Calculations with r2SCAN in VASP were made to find at which share of Ga replaced by In the onset of strong absorption of Ga2S3 (Cc) would come to 3.289 eV, with a tolerance of 0.020 eV. Calculations could be performed at 0, 25, 50, 75 and 100 %, and at these settings alone.

A first run was made at 25 %. It gave 3.487 eV. As the result lay above the target and the direction was not yet known, a second run was made at 0 %. This gave 3.670 eV.

A linear estimate from the last two runs placed the target near 52 %. The run was made at the nearest available setting, 50 %, and gave 3.385 eV. A straight line through the two most recent runs met the target at roughly 67 %. Since 75 % was the nearest available setting, it was taken next. It gave 3.277 eV. This lay within the tolerance of the target, and the search ended there after four runs.